A crystal with a chosen transverse speed of sound among crystals of space group P4/nmm

Among 16 crystals of space group P4/nmm, we search for a transverse speed of sound of 2.34 km/s, with a tolerance of 0.07 km/s. The transverse speed of sound is calculated for one candidate after another, with PET-OMat-S in UPET 0.3.1.

We already have the volume per atom for each candidate from earlier calculations. Here they are.

```
candidate	volume per atom (Å³)
CoNiPd4	13.935
LaMnBiO	23.953
ThSb2	29.866
BaClF	24.317
YMnAl	20.452
TaSeN	14.166
Ag2AuPdSn2	20.106
TaNbN	13.364
KMnAs	23.957
ZrTiCu	17.487
NbSiP	15.338
ThAs2	24.271
ThBi2	32.549
MgCr4Ga	13.540
LaHS	17.988
TiMn2Co4Sb	13.016
```

Among crystals of space group P4/nmm, a larger volume per atom mostly goes with a lower transverse speed of sound. This is known from earlier results. It guided my choice.

The first candidate is YMnAl. Its transverse speed of sound comes out as 2.54 km/s. The value is too high, so the next crystal needs a larger volume per atom. We try LaMnBiO (23.953 Å³) and get 2.38 km/s. The value is close enough to 2.34 km/s. This crystal is the answer.